Among 12 lithium vacancies, one with a defect formation energy within 0.1 eV of 0.4 eV is sought. Calculations with PBE in GPAW are run for one candidate at a time.

Each candidate's outward shift of the neighbours comes from earlier calculations and is shown in the following table.

```
candidate   crystal structure                                                defect  mean outward shift of neighbours (Å)
Li3Sb                   Fm-3m  Li vacancy (next to 4 Li and 4 Sb), cell of 31 atoms                                 −0.39
Li2Zn                     R3m            Li vacancy (site 2 of 2), cell of 26 atoms                                 −0.03
Li2InPd                 F-43m  Li vacancy (next to 4 In and 4 Li), cell of 31 atoms                                 −0.14
Na3LiI4                 P-43m                          Li vacancy, cell of 31 atoms                                  0.06
Li                        bcc                          Li vacancy, cell of 31 atoms                                 −0.17
LiGaSeS                  P3m1                          Li vacancy, cell of 35 atoms                                 −0.01
NaLiSc2Te4             P4/mmm                          Li vacancy, cell of 31 atoms                                  0.00
LiZn3                P6_3/mmc                          Li vacancy, cell of 23 atoms                                 −0.05
LiGaS2                    R3m                          Li vacancy, cell of 27 atoms                                 −0.16
Li5CuCl6                 P3m1            Li vacancy (site 3 of 5), cell of 35 atoms                                  0.17
Li3As                  P6/mmm            Li vacancy (6-fold site), cell of 31 atoms                                 −0.09
LiH                 rock salt                          Li vacancy, cell of 53 atoms                                  0.13
```

Earlier results for lithium vacancies show that those with a larger outward shift of the neighbours mostly have a higher defect formation energy. This guides the choice of candidates.

1. A first calculation for the Li vacancy in NaLiSc2Te4 yields a defect formation energy of 2.2 eV.
2. The result exceeds the target. Moving to a smaller outward shift of the neighbours, the next candidate is the Li vacancy in Li (−0.17 Å), which gives 0.5 eV.

Here the search is complete. This is the crystal that matches 0.4 eV.